Which of the crystals of space group P-4m2 has the required minimum direct gap?

Among 11 crystals of space group P-4m2, which one has a minimum direct gap equal to 1.531 eV, to within 0.100 eV? We answer this by calculating the minimum direct gap of candidates in turn, using optB88-vdW in SIESTA 5.4.2.

From earlier calculations, the mean nearest-neighbour distance of each candidate is already known, as listed below.

| candidate | mean nearest-neighbour distance (Å) |
|---|---|
| MgCdTe2 | 2.83 |
| Si3Sn | 2.48 |
| HfSnO4 | 2.07 |
| CaZnO2 | 2.09 |
| ZrHf3O8 | 2.08 |
| GaInP2 | 2.46 |
| Zn2SeS | 2.41 |
| Mg4Te3S | 2.70 |
| MgZnO2 | 1.99 |
| ZrHfO4 | 2.08 |
| YNbO4 | 2.11 |

We are guided by earlier results for crystals of space group P-4m2: within this group, a larger mean nearest-neighbour distance mostly goes with a smaller minimum direct gap. For the first candidate, CaZnO2, we obtain a minimum direct gap of 1.826 eV. Too high, so a larger mean nearest-neighbour distance is wanted. We take Zn2SeS (2.41 Å), which yields 1.511 eV. This is the crystal we were looking for, so the search ends here.